Among 10 crystals that contain sulfur, we look for one with a transverse speed of sound of 5.028 km/s within 0.080 km/s. PBEsol calculations in VASP 6.6.1 handle one candidate after the other.

The table below shows the volume per atom of each candidate, as found in earlier calculations.

<table>
<tr><th>candidate</th><th>structure</th><th>volume per atom (Å³)</th></tr>
<tr><td>In4Te3S3</td><td>P1</td><td>30.651</td></tr>
<tr><td>Ge4Se3S</td><td>P4/mmm</td><td>20.917</td></tr>
<tr><td>In2CuSbS2</td><td>I-4m2</td><td>24.939</td></tr>
<tr><td>YAgTeS</td><td>Pmm2</td><td>24.526</td></tr>
<tr><td>TiAg4S4</td><td>I-42m</td><td>20.935</td></tr>
<tr><td>Mg3CdTeS3</td><td>P3m1</td><td>25.491</td></tr>
<tr><td>Mg2Hg2SeS3</td><td>P3m1</td><td>24.848</td></tr>
<tr><td>InCuSeS</td><td>Pmm2</td><td>22.402</td></tr>
<tr><td>Al2CS</td><td>I-42d</td><td>15.186</td></tr>
<tr><td>ZnBeS2</td><td>P6_3mc</td><td>16.692</td></tr>
</table>

Earlier results for crystals that contain sulfur show that those with a larger volume per atom mostly have a lower transverse speed of sound. This guides the choice among the candidates. For Ge4Se3S, the first candidate, the calculation yields 3.015 km/s. Since the value is too low, we move to a smaller volume per atom and calculate Al2CS (15.186 Å³), which yields 4.991 km/s. This crystal reaches the target of 5.028 km/s within the tolerance, and the search stops.